Here's a search through 12 carbon-doped crystals that contain phosphorus for a change in volume per atom of -3.61 % (tolerance 0.07 %). Each change in volume per atom is a PBE calculation in GPAW, done one candidate at a time.

These are the distance to the site's neighbours values from earlier calculations, one per candidate:

```
candidate   crystal structure                                                               defect  mean distance to neighbours (Å)
Al5AsP4                   R3m                                            C-doped, cell of 30 atoms                            2.017
Al8As5P3                   Cm                                            C-doped, cell of 32 atoms                            2.027
ScAl2P3                 P-6m2                                            C-doped, cell of 24 atoms                            2.250
AlInAsP                  P3m1                                            C-doped, cell of 36 atoms                            2.155
AlIn2AsP2                P3m1                                            C-doped, cell of 24 atoms                            2.175
Al4AsP3                 P-4m2   C-doped, +1.5% biaxial strain in the (001) plane, cell of 32 atoms                            2.036
Li2Zn2AsP                 R3m  C-doped, +1.2% biaxial strain in the (0001) plane, cell of 24 atoms                            2.312
Li4Zn4As3P              P-43m                                            C-doped, cell of 48 atoms                            2.271
Al4SbAsP2               P-42m                                            C-doped, cell of 32 atoms                            2.022
InP                     I-4m2   C-doped, −1.5% biaxial strain in the (001) plane, cell of 32 atoms                            2.228
Al4InAs2P3                R3m                                            C-doped, cell of 30 atoms                            2.036
Y3BePS4                 P-43m                                            C-doped, cell of 36 atoms                            2.904
```

For carbon-doped crystals that contain phosphorus, earlier results suggest that those with a larger distance to the site's neighbours mostly have a larger change in volume per atom too. That helps narrow down which candidate to try.

1. Starting with C-doped Al4AsP3, the calculated change in volume per atom is -2.26 %.
2. Too high. Moving to a smaller distance to the site's neighbours, the next candidate is C-doped Al5AsP4 (2.017 Å), which gives -3.54 %.

This one meets the target of -3.61 %, so the search ends here after two runs.